Among 14 films that contain zinc, we look for one with an ionisation energy of 6.150 eV, within 0.070 eV. Each candidate is calculated in turn with LDA in GPAW 26.7.0. All structures were taken after a relaxation with PBEsol. Previous calculations supply the following values of band gap:

```
candidate          crystal structure                     film  band gap (eV)
SrZnCdAs2(11-20)                P3m1                    8.6 Å            0.5
Zn2SeO(110)                        –    8 Å, O at the surface            0.5
ZnSiO3(100)                     C2/m                   11.8 Å            1.4
ZnSe(110)                          –   8 Å, Se at the surface            1.9
Zn2SeS(11-20)                    R3m                    3.9 Å            2.5
KNaZn2P2(11-20)                    –   8 Å, Na at the surface            1.4
ZnGa2S4(101)                       –    9 Å, S at the surface            2.0
CdZnS2(11-20)                    R3m                    7.9 Å            1.9
Zn3Se2S(100)                  Cmc2_1                   11.7 Å            2.0
Mg2Zn3SnO6(10-10)                  –  10 Å, Sn at the surface            1.2
ZnBeO2(110)                    I-42d                    6.0 Å            2.7
Zn2HgTe3(11-20)                 P3m1                    8.8 Å            1.2
ZnCdO2(010)                   Pmc2_1                   12.0 Å            0.5
ZnBe2CdTe3Se(010)                 Cm                    6.2 Å            1.9
```

The choice of candidate follows a pattern seen earlier for films that contain zinc. Where the band gap is larger, the ionisation energy is mostly higher as well.

1. We begin with Mg2Zn3SnO6(10-10). Its ionisation energy comes out as 5.588 eV.
2. Too low. The next candidate should have a larger band gap, so we take ZnSe(110) (1.9 eV). Its result is 5.919 eV.
3. Based on a straight line through the last two values, the target lies at a band gap of approximately 2.4 eV. The closest candidate not yet calculated is Zn2SeS(11-20), at 2.5 eV, and its result is 6.141 eV.

This result lies within the tolerance, which identifies the crystal being searched for.